Search over thickness of a film with (100) faces for the band gap of ZnCd2Se2S (I-4m2)

At which thickness of a film with (100) faces does ZnCd2Se2S (I-4m2) have a band gap of 1.823 eV? Tolerance 0.030 eV. Runs use r2SCAN+D3(BJ) in the unnamed code. Settings are limited to 4.2, 6.3, 8.4 and 10.5 Å. Other values cannot be run.

Started at 6.3 Å. Result: 1.989 eV.

Over the target. A second setting is needed, 10.5 Å. Result is 1.839 eV.

This is within the tolerance of the target. The search ends.